Among 13 crystals of space group C2/m that contain iron, which one reaches a longitudinal speed of sound of 5.777 km/s, within 0.030 km/s? Calculations with PET-OMat-S in UPET go through them one at a time. Already known for all candidates is the mean atomic mass, listed below.

| candidate | mean atomic mass (u) |
|---|---|
| FeCo4 | 58.3 |
| Fe5CoNi4 | 57.3 |
| FeNi6 | 58.3 |
| Fe7Ni | 56.2 |
| Mn2Fe3 | 55.5 |
| Mn2Fe5Co | 56.0 |
| Fe2Co4Ni | 58.0 |
| FePd3 | 93.8 |
| Fe2Ni3 | 57.6 |
| Fe3Ni2Pd | 65.2 |
| MnFe2Ni3 | 57.1 |
| FeRu5Sn6 | 106.1 |
| Mn2Fe2Co | 56.1 |

For crystals of space group C2/m that contain iron, earlier data suggest the mean atomic mass and the longitudinal speed of sound mostly move in opposite directions: a higher mean atomic mass usually means a lower longitudinal speed of sound. This steers the search.

The search opens with Fe3Ni2Pd, and the result is 5.177 km/s. That is too low, so a crystal with a lower mean atomic mass is next: Mn2Fe3, whose mean atomic mass is 55.5 u. It gives 5.796 km/s. This crystal meets the target, so the search is done.